A target mean nearest-neighbour distance among crystals of space group Imma

Which of 13 crystals of space group Imma has a mean nearest-neighbour distance of 2.5688 Å, within 0.0300 Å? The mean nearest-neighbour distance is calculated with MACE-MPA-0 in MACE, one candidate at a time.

For every candidate, the mean atomic mass is already known:

```
candidate	mean atomic mass (u)
Mg2ZrO4	29.12
RuW	142.45
FeCoB2	34.10
Ca3SiO	32.86
GaFe2O4	35.06
InCu	89.18
NbVMn	66.26
ZrSnSe4	87.64
ScInFeS4	49.12
TiCrAgS4	48.00
Sr3SiS	64.60
LiVGaS4	36.55
CaRuO3	37.83
```

The choice of candidates draws on a trend seen in crystals of space group Imma. There, a higher mean atomic mass mostly goes with a larger mean nearest-neighbour distance.

The search opens with GaFe2O4. Its mean nearest-neighbour distance is 2.0350 Å. The result falls short. We turn to a crystal with a higher mean atomic mass: InCu, at 89.18 u. Its result is 2.6452 Å. A linear estimate from the last two results points to a mean atomic mass near 82.40 u. The closest remaining candidate is ZrSnSe4, with 87.64 u. Its result is 2.7343 Å. With ZrSnSe4, the value went the wrong way. The mean atomic mass clearly does not tell the whole story. We continue. Since the value is too high, NbVMn is tried next for its lower mean atomic mass of 66.26 u. It gives 2.5855 Å. That makes this crystal the answer. It took four runs to find it.